### Locating a target effective hole mass within single layers

Objective: identify which of 14 single layers has an effective hole mass of 2.29 mₑ, within 0.08 mₑ. The effective hole mass is calculated for one candidate at a time with rev-vdW-DF2 in VASP. Table: band gap of each candidate, taken from earlier calculations.

| candidate | band gap (eV) |
|---|---|
| GaSb3Te2SeS3 | 0.398 |
| PdSeO3 | 1.052 |
| PbC2O4 | 3.007 |
| Sn4Te2SeS | 0.609 |
| GaInSe2 | 1.478 |
| BiBr3 | 2.923 |
| WSe2 | 1.621 |
| Zr2Se3S | 0.471 |
| BiClO | 2.752 |
| Ge6Sn2Se5S3 | 1.061 |
| InSiTe3 | 0.816 |
| FeTe2C2N2 | 0.964 |
| W4Se7S | 1.604 |
| Sc2Ge2S5 | 1.060 |

For single layers, earlier results indicate that band gap and effective hole mass mostly rise together: a larger band gap goes with a larger effective hole mass. This relation is used to select candidates.

The first candidate is Zr2Se3S. Its effective hole mass is 0.19 mₑ. Below target. Selecting a larger band gap: BiClO, band gap 2.752 eV, result 0.83 mₑ. The value is too low. PbC2O4, with its larger band gap of 3.007 eV, is calculated next and yields 2.24 mₑ. This crystal meets the criterion, which concludes the search.